Out of 10 crystals that contain nitrogen, which one has a band gap of 0.7 eV, to within 0.1 eV? I calculated the candidates one by one with PBE+D3 in SIESTA. For the structures themselves, a relaxation with PBE was done first, and these calculations start from it. Each candidate's mean atomic mass is known beforehand and shown below.

```
candidate           mean atomic mass (u)
Ge3N4 (I-43d)                      39.13
AlGa2In2N5 (Imm2)                  46.61
Al3GaIn2N6 (Cm)                    38.70
Mg2SiSnN4 (I-4)                    31.43
Si2GeN4 (Imma)                     26.40
Zn2SiGeN4 (P2_1)                   35.94
Al2InN3 (P3m1)                     35.13
AlGa2In2N5 (I-4m2)                 46.61
Si4GeSnN8 (Pm)                     29.70
Al5GaIn2N8 (P3m1)                  34.15
```

Earlier results for crystals that contain nitrogen suggest that a higher mean atomic mass usually goes with a smaller band gap, and we use that to guide the choice. I started with Zn2SiGeN4, whose band gap comes out as 2.8 eV. That is too high, so the next candidate should have a higher mean atomic mass: AlGa2In2N5 (Imm2), with 46.61 u. It gives 0.7 eV. So this is the one, and the search ends after two runs.